MoTe2 (single layer): finding the share of Mo replaced by W that gives a wanted work function

At what share of Mo replaced by W does the work function of MoTe2 (single layer) reach 4.41 eV, within 0.01 eV? Calculations with revPBE in PySCF were used to find out. Be aware that the structures were not relaxed with the same method. The relaxation was done earlier with PBE. Bear in mind that we can only look at 0, 25, 50, 75 and 100 %, since those are the settings for which runs can be done here.

A first calculation at 0 % yields 4.49 eV. The first run sat at one end of the available settings and its value came out too high. That leaves only the settings on one side, so the next run uses 50 %, which gives 4.44 eV. From the last two runs, a linear estimate places the target at about 80 %. At 75 %, the closest available setting, the result is 4.41 eV. This is within the tolerance of the target, so the search stops here after three runs.